## Searching crystals of space group I4/mmm for a target density of states near the Fermi level

The search covers 12 crystals of space group I4/mmm and seeks a density of states near the Fermi level of 0.51 states/eV per atom, within 0.02 states/eV per atom, using AM05 in Quantum ESPRESSO 7.5 for one candidate after another. The geometries rest on a prior relaxation with r2SCAN, a different method from the one used for the values. The following table lists the mean atomic mass of each candidate, which is already known.

```
candidate     mean atomic mass (u)
Co2NiSi6                      38.3
Ca2HgH6                       31.9
PtGe2                        113.4
Al2Cu                         39.2
NbSi2                         49.7
Sr2Ti2P2OF2                   43.0
ZrW2N3                        83.5
Ca2CdH6                       22.1
MoSi2                         50.7
NbPd3                        103.0
ZrV2N3                        39.2
Sr2Ti2Sb2OF2                  63.2
```

The search relies on a trend from earlier results for crystals of space group I4/mmm: where the mean atomic mass is higher, the density of states near the Fermi level is mostly higher as well.

The first candidate is Ca2HgH6. Its density of states near the Fermi level is 0.08 states/eV per atom.

Too low. A candidate with a higher mean atomic mass follows, namely NbPd3 at 103.0 u, and yields 0.47 states/eV per atom.

A straight line through the last two results reaches the target at a mean atomic mass near 110.3 u. Nearest among those left is PtGe2 (113.4 u), with a result of 0.52 states/eV per atom.

This matches the target of 0.51 states/eV per atom, and the search ends after three runs.